Which of 9 crystals of four elements has a maximum zone-centre phonon frequency without LO shift of 3561.90 cm⁻¹, to within 30.00 cm⁻¹? To answer this, candidates are calculated one after another with r2SCAN+D3(BJ), using VASP.

Each candidate's mean atomic mass, known beforehand, is given in the following table.

| candidate | structure | mean atomic mass (u) |
|---|---|---|
| AlGaIn2Sb4 | Pmm2 | 102 |
| Al3BSb2As2 | Amm2 | 61 |
| Mg2Al2Te2S3 | P-3m1 | 50 |
| H4CSN2 | Pnma | 10 |
| HfSnSe2S2 | P3m1 | 87 |
| GaInSeS2 | Cmc2_1 | 66 |
| AlBAsN | P-6m2 | 32 |
| NbPtSe2S2 | P3m1 | 85 |
| ZrTiSe2S2 | P3m1 | 60 |

Among crystals of four elements, earlier results indicate that a higher mean atomic mass mostly goes with a lower maximum zone-centre phonon frequency without LO shift. The selection of candidates is guided accordingly.

1. The first candidate is GaInSeS2, whose maximum zone-centre phonon frequency without LO shift comes out as 387.06 cm⁻¹.
2. Because the result is too low, a candidate with a lower mean atomic mass followed, namely H4CSN2 with 10 u. The calculated value is 3550.30 cm⁻¹.

This crystal is therefore the one sought, and the search is concluded after two runs.